Here I determine, with PET-OMAD-S calculations in UPET, the share of Zn replaced by Mg at which LiZnAs (half-Heusler) has an entropy at 298 K of 29.47 J/(K·mol of atoms) within 0.10 J/(K·mol of atoms). I can give results for 0, 25, 50, 75 and 100 % only, since these are the settings at which runs are possible.

The first run, at 50 %, gives 28.71 J/(K·mol of atoms).
The value is too low. With only one run the direction is unknown, so I try 0 % next, which gives 30.06 J/(K·mol of atoms).
A linear estimate from the last two runs puts the target near 22 %, so I run at 25 %, the closest available setting. It gives 29.45 J/(K·mol of atoms).
This falls within the tolerance, so I ended the search.